For TiSiC2 (Cm), we look for the pressure that brings the lattice parameter c to 5.58 Å, allowing a tolerance of 0.01 Å. Each run is a calculation with PET-OMAD-S in UPET. We should keep in mind that runs can only be made at the following settings: 0, 2, 4 and 6 GPa.

The first run, at 4 GPa, gives 5.54 Å. The value so far is too low. Since pressure usually shortens the lattice parameters, the next setting should lie on the side this indicates, and so we take 2 GPa, which gives 5.56 Å. A straight line through the last two runs reaches the target at about 0.0 GPa. The nearest available setting is 0 GPa, and it gives 5.58 Å. With 5.58 Å at 0 GPa, the target is met. In total we needed three runs.